The goal is a lattice parameter a of 6.139 Å, within 0.003 Å, for La2TiPbO6 (R-3), and the setting we vary is the pressure. All runs use PBE in CP2K. The calculations can only be carried out at 0, 1.5, 3 and 4.5 GPa, so the answer has to come from among these settings.

The first run, at 4.5 GPa, gives 6.074 Å. Our current value is too low. Physics points the way here: pressure usually shortens the lattice parameters. Following that, we moved to 3 GPa and obtained 6.094 Å. Drawing a straight line through the last two results puts the target near −0.4 GPa, so we run at 0 GPa, the closest setting available, and get 6.139 Å. This meets the tolerance, and the search is finished.